## Target volume per atom for VAl (WC type): search over biaxial strain in the (0001) plane

For VAl (WC type), the biaxial strain in the (0001) plane giving a volume per atom of 14.582 Å³ within 0.050 Å³ is located by calculations with PET-OMat-S in UPET. Runs can be performed at 0, +1.5, +3 and +4.5 %, and at no other setting.

The first run, at +1.5 %, gives 14.894 Å³. It is known that stretching a crystal usually gives it more volume. As the value was too high, the search moved to 0 %, and the result was 14.601 Å³. The result agrees with the target of 14.582 Å³ within the tolerance, so no further runs were made.